## Finding the pressure that gives LaYMgO4 (I4mm) the wanted volume per atom

This entry searches for the pressure at which the volume per atom of LaYMgO4 (I4mm) is 12.20 Å³, allowing 0.02 Å³. LDA calculations in CP2K supply the values. The calculations can be set up at 0, 2, 4 and 6 GPa, and at no other settings.

The run at 0 GPa comes out at 12.34 Å³. The value so far is too high. Since pressure lowers the volume per atom, the next run moves to 2 GPa, which gives 12.19 Å³. With this result inside the tolerance, the search is complete after two runs.